At what pressure does Ni3Pt (Cu3Au type) have a density of 13.00 g/cm³, within 0.02 g/cm³? Calculations with TPSS in VASP answer this. Runs exist for 0, 2, 4 and 6 GPa only.

The search begins at 6 GPa, with a result of 13.32 g/cm³. Given that pressure raises the density, and that the present result is too high, the search continues with 4 GPa. The value there is 13.22 g/cm³. The last two runs, joined by a straight line, point to roughly -0.4 GPa. 0 GPa is the closest setting available and yields 13.00 g/cm³. Here the result is close enough to 13.00 g/cm³ to fall within the tolerance, which ends the search.